The aim is to find the thickness of a film with (11-20) faces at which the electron affinity of LiScS2 (P-6m2) reaches 3.710 eV, to within 0.010 eV. Calculations with PBEsol in VASP are used for this. Calculations are restricted to 4.3, 8.7, 13 and 17.4 Å, with no values in between.

At 17.4 Å, the first result is 3.833 eV. The first run used a setting at one end of the available range, and its value was too high. Only settings on one side therefore remain, and the next is 8.7 Å, which gives 3.578 eV. The results at 8.7 Å and 17.4 Å lie either side of the target, so 13 Å comes next. It returns 3.705 eV. This is within the tolerance, so the search ends.